Which biaxial strain in its plane gives MoSe2 (single layer) the wanted minimum direct gap

Goal: find the biaxial strain in its plane at which the minimum direct gap of MoSe2 (single layer) reaches 1.80 eV, within 0.01 eV. Calculations with r2SCAN+rVV10 in VASP 6.6.1 are used to answer this. The geometries used here come from an earlier relaxation with PBEsol. We can run at -1, -0.5, 0, +0.5 and +1 %, with nothing in between.

Starting point 0 % yields 1.69 eV.

The value lies below the target. Since one run cannot tell which direction helps, a second is made at -1 %, with 1.80 eV. That is within tolerance, so the search stops here.